Here the task is to find which share of Si replaced by Pb gives Si6GeSn (P-42m) a density of states near the Fermi level of 0.254 states/eV per atom, within 0.009 states/eV per atom, and PBEsol calculations in VASP 6.6.1 do the work. What we have to work with is a fixed set of settings, namely 16.7, 50, 83.3 and 100 %.

We start at 50 %, which gives 0.180 states/eV per atom.

The value falls short, and with only one point we don't know which way to go. A second run at 83.3 % gives 0.252 states/eV per atom.

That is within the tolerance of the target, so the search stops here.